Thickness of a film with (11-20) faces required for a given band gap in Al2PN (P3m1)

The thickness of a film with (11-20) faces giving a band gap of 0.5 eV ± 0.1 eV for Al2PN (P3m1) is sought. Runs are made with PW91 in SIESTA 5.4.2. The calculations used structures previously relaxed with PBE. Calculations can be carried out at 5.2, 8.7, 12.2 and 15.7 Å and at no other settings.

The first run is made at 5.2 Å. Result: 1.4 eV. The first run was made at an end of the available range and gave a value that was too high, so only settings on one side remain. 12.2 Å was run next and gave 0.8 eV. The value moved toward the target without reaching it. At 15.7 Å, further along, 0.5 eV is obtained. This falls within the tolerance, so no further settings were tried.